Our target is a mean nearest-neighbour distance of 2.1050 Å for Ba2TiPbO6 (Amm2), within 0.0010 Å. We vary the strain along [100] under uniaxial stress and calculate each setting with r2SCAN+rVV10 in the unnamed plane-wave code. Runs are available at -4.5, -3, -1.5 and 0 % and at no other setting, so the answer must be one of these.

We start with 0 % and obtain 2.1284 Å.
The value so far is too high. Since stretching a crystal usually moves its atoms apart, we move to -1.5 %, which gives 2.1233 Å.
The direction is right and the step too short, so we continue to -3 % and obtain 2.1164 Å.
The last two runs, joined by a straight line, put the target at about -5.5 %. We take -4.5 % as the nearest setting and find 2.1051 Å.
This result meets the target within the tolerance, and the search ends.